## Which pressure gives Hg2BiCl (R3m) the wanted density

The target was a density of 7.2 g/cm³ for Hg2BiCl (R3m), within 0.1 g/cm³, reached by varying the pressure. The calculations used PBE in VASP 6.6.1. Runs were possible only at 0, 0.5, 1 and 1.5 GPa.

The first run, at 0 GPa, gave 7.0 g/cm³. The value so far was too low. Since pressure raises the density, the next run used 0.5 GPa, which gave 7.2 g/cm³. The result fell inside the tolerance, so no further runs were made. The search took two runs.